**Screening of crystals of space group P6/mmm for Debye temperature**

Which of 10 crystals of space group P6/mmm has a Debye temperature of 359.33 K, within 20.00 K? The Debye temperature is calculated for one candidate at a time with PBEsol in VASP 6.6.1.

The table lists the known mean atomic mass of every candidate.

| candidate | mean atomic mass (u) |
|---|---|
| YAg2 | 102 |
| YC2 | 38 |
| ScHf3B8 | 56 |
| Li2Ag | 41 |
| WSe3 | 105 |
| HfTi3B8 | 34 |
| YCu5 | 68 |
| In2Ni3Sb | 88 |
| TaCu2 | 103 |
| Sn | 119 |

Earlier results for crystals of space group P6/mmm show that those with a higher mean atomic mass mostly have a lower Debye temperature, which guides the choice of candidates.

The first calculation, of YC2, yields 675.66 K. The value is too high. YCu5 is calculated next, because its mean atomic mass of 68 u is higher. The result is 348.70 K. This crystal meets the criterion, and the search concludes after two runs.